This search looks for the biaxial strain in the (001) plane that brings the density of CaO (rock salt) to 3.25 g/cm³, to within 0.01 g/cm³, using PBE calculations in the unnamed plane-wave code. The workflow accepts 0, +1, +2 and +3 % as settings and no others.

Starting at 0 %, the run returns 3.30 g/cm³. The current value is too high. Since stretching a crystal usually lowers its density, the next run uses +2 %, which gives 3.21 g/cm³.

Drawing a straight line through the last two results puts the target near +1.1 %. The next run uses +1 % and gives 3.26 g/cm³. This is within the tolerance of the target, and the search ends after three runs.